Finding the biaxial strain in the (0001) plane that gives La2ZnNiS6 (R-3) the wanted density

The question addressed here is at which biaxial strain in the (0001) plane the density of La2ZnNiS6 (R-3) reaches 4.828 g/cm³, within 0.008 g/cm³, and calculations with VASP at the PBE level are used to answer it. In practice this question can only be addressed at 0, +1, +2 and +3 %, since these are the only settings at which runs are possible.

The search begins at 0 %, where the result is 4.931 g/cm³. The result so far was too high, and since stretching a crystal usually lowers its density, the next run used +2 %, which gave 4.852 g/cm³. Linear estimation from the two most recent results places the target near +2.6 %. The closest setting on offer is +3 %, where the result is 4.813 g/cm³. The search ended without a suitable setting. The target of 4.828 g/cm³ lies between the results for +2 % and +3 %, which are neighbours among the available settings, but neither falls within the tolerance. The closer of the two is +3 %, with 4.813 g/cm³, and a straight line between the two results reaches the target at about +2.6 %.